For NaBiS2 (R-3m), the pressure is sought at which the mean nearest-neighbour distance comes to 2.8153 Å, within 0.0030 Å. Each run is a calculation with PET-OMat-S+D3(BJ) in UPET 0.3.1. The set of settings at which calculations were possible is limited to 0, 1.5, 3 and 4.5 GPa.

The first calculation, at 0 GPa, gives 2.8393 Å. The search has so far produced a value that is too high. As pressure usually brings the atoms closer together, the next run is made at 3 GPa, which returns 2.7978 Å. The last two results, joined by a straight line, indicate a setting of about 1.7 GPa. The next run uses the closest available value, 1.5 GPa, and gives 2.8171 Å. The result is therefore within the tolerance, and the search concludes.